### Target volume per atom of Pb2SeS (P4/mmm): search over biaxial strain in the (110) plane

For Pb2SeS (P4/mmm), the biaxial strain in the (110) plane is varied until the volume per atom is 26.46 Å³ within 0.10 Å³. All runs use LDA in Quantum ESPRESSO 7.5. No settings other than -2.4, -1.2, 0, +1.2 and +2.4 % are available for runs.

First run at 0 %: 26.23 Å³.

So far the result is too low, and because stretching a crystal usually gives it more volume, the search moves to +1.2 %: 26.81 Å³.

No available setting gives 26.46 Å³ within the tolerance. It falls between the results for 0 % and +1.2 %, and the closer of these is 0 %, with 26.23 Å³. Linear interpolation suggests about +0.5 %.